# Selecting one of the crystals of four elements by its Fermi velocity

Among 11 crystals of four elements, we seek one whose Fermi velocity is 3.777 ×10⁵ m/s, to within 0.200 ×10⁵ m/s. Each candidate is calculated in turn with AM05, using VASP 6.6.1. The geometries were not optimized anew: they had been relaxed beforehand with PBE. The table below gives the mean atomic mass of every candidate, which is known beforehand.

| candidate | mean atomic mass (u) |
|---|---|
| GePbBiP (R3m) | 129.9 |
| HfPdWSi (Pmmm) | 124.2 |
| TiNbCN (P3m1) | 41.7 |
| NbVCN (P3m1) | 42.5 |
| TaNbCN (P3m1) | 75.0 |
| NbMoCN (P3m1) | 53.7 |
| TiZnNiCu (P4mm) | 58.9 |
| ZnRhIrGe (F-43m) | 108.3 |
| TiGaNiCu (P4mm) | 60.0 |
| TiCdNiCu (P4mm) | 70.6 |
| SnPbBiP (R3m) | 141.5 |

Earlier results for crystals of four elements show that those with a higher mean atomic mass mostly have a higher Fermi velocity as well. This guides the choice of the next candidate.

We begin with TiNbCN, for which the calculation gives 2.412 ×10⁵ m/s. This is too low, so a crystal with a higher mean atomic mass is taken next: TaNbCN, with a mean atomic mass of 75.0 u. It gives 3.658 ×10⁵ m/s. The value is within the tolerance of the target, and this crystal is the one sought.